BaSnF4 (P4/nmm): finding the strain along [110] under uniaxial stress for a given band gap

Problem: at which strain along [110] under uniaxial stress does the band gap of BaSnF4 (P4/nmm) reach 4.35 eV, to within 0.01 eV? This is answered by calculations with HSE06@PBE in GPAW. Structural relaxation had been carried out beforehand with PBE+D3(BJ). Calculations can only be run at the following settings: 0, +1, +2 and +3 %.

A first calculation at 0 % yields 4.42 eV.

The first run, at the outermost setting, gave a value that is too high. With that, the search can only move in one direction. Next comes +1 %, with a result of 4.36 eV.

This is within the tolerance of the target, so the search ends here.